Share of Si replaced by Ga required for a chosen lattice parameter a in Si4GeC3 (P-43m)

At what share of Si replaced by Ga does the lattice parameter a of Si4GeC3 (P-43m) reach 4.622 Å, within 0.002 Å? We answer this with LDA calculations in CP2K 2026.2. Only 0, 6.25, 12.5 and 25 % can be used as settings for the runs.

The run at 25 % comes out at 4.654 Å. Starting from an extreme setting gave a value above the target. That leaves only the settings on one side, and 12.5 % comes next, at 4.633 Å.

From the last two runs, a linear estimate gives roughly 6.0 %. The run at 6.25 %, the closest available, yields 4.623 Å. That meets the tolerance, and the search finishes after three runs.